Which pressure gives AlCo (CsCl type) a transverse speed of sound of 4.32 km/s, to within 0.01 km/s? We find out by calculating with PET-OMAD-S in UPET. The runs are limited to 0, 3, 6, 9 and 12 GPa, and nothing in between.

We begin with 9 GPa, which gives 4.47 km/s. That is too high, and one run doesn't tell us which way to go, so we try 12 GPa next, which gives 4.54 km/s. If we draw a straight line through the last two points, it reaches the target near 2.6 GPa. We run the closest available setting, 3 GPa, and get 4.32 km/s. We now hit 4.32 km/s within the tolerance, which finishes the search after three runs.

Let's put every run in one table, in the order we made them.

```
pressure (GPa)	transverse speed of sound (km/s)
9	4.47
12	4.54
3	4.32
```